We have 11 crystals of four elements and want one whose formation energy is −2.21 eV/atom, plus or minus 0.09 eV/atom. One candidate at a time, we calculate it with PBEsol in VASP 6.6.1.

Each candidate's mean nearest-neighbour distance is already known from earlier calculations, and the table shows them.

| candidate | structure | mean nearest-neighbour distance (Å) |
|---|---|---|
| FeAg2GeTe4 | I-42m | 2.7128 |
| Al4Co2CuPt | P1 | 2.4097 |
| Al2GaInN4 | P3m1 | 1.9288 |
| MgGeSnS3 | P3m1 | 2.6830 |
| CoNi2Pt2Si4 | P3m1 | 2.2846 |
| CdCu2SnO4 | P-3m1 | 1.8997 |
| CaLiAlF6 | P-31m | 1.9346 |
| Co2NiPbO4 | P2/m | 1.9349 |
| AgAu2PdPt2 | Amm2 | 2.7721 |
| CoCuRh4O8 | F-43m | 1.9831 |
| Al4As3PO16 | I-4 | 1.6707 |

For crystals of four elements, the mean nearest-neighbour distance and the formation energy have mostly risen together in earlier results: a larger mean nearest-neighbour distance, a higher formation energy. That tells us where to look next.

For the first run we take Al4Co2CuPt and get −0.57 eV/atom.

Since that's too high, we look for a smaller mean nearest-neighbour distance. For Al4As3PO16 the mean nearest-neighbour distance is 1.6707 Å, and the result is −2.20 eV/atom.

So this crystal is the match, and the search ends after two runs.